Calculations with CHGNet 0.3.0 in the chgnet package determine at which biaxial strain in the (001) plane the density of Na2MoO4 (spinel) comes to 3.49 g/cm³ within 0.01 g/cm³. The available settings are limited to -1, 0, +1 and +2 %.

At +2 %, the first calculation yields 3.37 g/cm³.

So far the result is too low. From physics, stretching a crystal usually lowers its density. This points to +1 %, and the run gives 3.41 g/cm³.

A straight line through the last two runs reaches the target at about −1.0 %. The nearest available setting is −1 %, which gives 3.51 g/cm³.

Since the results at −1 % and +1 % bracket the target, we calculate at 0 % in between and obtain 3.46 g/cm³.

No setting meets the tolerance. The target of 3.49 g/cm³ lies between the results for −1 % and 0 %, which are neighbouring settings, but neither result falls within the tolerance. The closer of the two is −1 %, with 3.51 g/cm³. A linear interpolation between the two results reaches the target at about −0.6 %.